**Searching films with (10-10) faces that contain germanium for a given ionisation energy**

Which of 8 films with (10-10) faces that contain germanium has an ionisation energy of 4.14 eV, within 0.02 eV? The ionisation energy is calculated with PBEsol in GPAW 26.7.0, one candidate at a time. We begin from earlier calculations, which give the following band gap for the candidates.

| candidate | crystal structure | film | band gap (eV) |
|---|---|---|---|
| K2GeF6(10-10) | P-3m1 | 9.7 Å | 6.0 |
| SiGe5C6(10-10) | P31m | 9.5 Å | 0.4 |
| GeC(10-10) | wurtzite | 8.4 Å, H-capped | 2.6 |
| Ge3Sn(10-10) | P-3m1 | 7.2 Å, H-capped | 0.6 |
| SiGe2Sn(10-10) | P6_3mc | 7.1 Å, H-capped | 0.7 |
| GeSn(10-10) | wurtzite | 3.7 Å, H-capped | 1.3 |
| Ge(10-10) | P6_3/mmc | 17.3 Å, H-capped | 0.3 |
| SiGe3(10-10) | P6_3mc | 13.7 Å, H-capped | 0.6 |

The choice is guided by earlier results for films with (10-10) faces that contain germanium, in which a larger band gap mostly comes with a higher ionisation energy.

For the first candidate, SiGe2Sn(10-10), the calculation gives 4.49 eV.

Since the value is too high, we choose Ge(10-10), whose band gap is smaller, at 0.3 eV. Its result is 4.14 eV.

Since this result lies within the tolerance, this crystal is the one sought.